Setting the change in volume per atom of LaC2 (I4/mmm) by adjusting the pressure

The task is to find the pressure at which LaC2 (I4/mmm) has a change in volume per atom of -3.02 %, to within 0.40 %. The change in volume per atom is calculated with r2SCAN+D4 in VASP 6.6.1. Only the settings 2, 4, 6 and 8 GPa are available for the runs, so the answer has to be one of these.

At 2 GPa, the first calculation gives -1.99 %.

Next comes 6 GPa, which gives -5.41 %. It is chosen because the first run, made at the extreme setting, gave a value that was too high, so only settings on the opposite side are left to try.

A straight line through the last two runs reaches the target at about 3.2 GPa. The nearest available setting is 4 GPa, which gives -3.78 %.

The search ends without a match. The results for 2 GPa and 4 GPa, which sit next to each other among the available settings, lie on either side of -3.02 %, and neither is within the tolerance. The best of them is 4 GPa with -3.78 %. A straight line between them meets the target near 3.2 GPa.